**Finding the biaxial strain in the (001) plane that gives ZrO2 (I4_1/amd) a chosen minimum direct gap**

Our goal is a minimum direct gap of 4.12 eV for ZrO2 (I4_1/amd), within 0.02 eV, and the setting we can change is the biaxial strain in the (001) plane. We find it by running PBEsol calculations in Quantum ESPRESSO. The settings available to us are limited to -1.5, 0, +1.5 and +3 %, so the search has to stay within these values.

The first run, at +3 %, gives 3.84 eV. A value that is too low at an extreme setting narrows the search a good deal: only the settings on one side are left. Following this, we move on to 0 %. The calculation gives 4.12 eV. Because this is within the tolerance, the search is finished after two runs.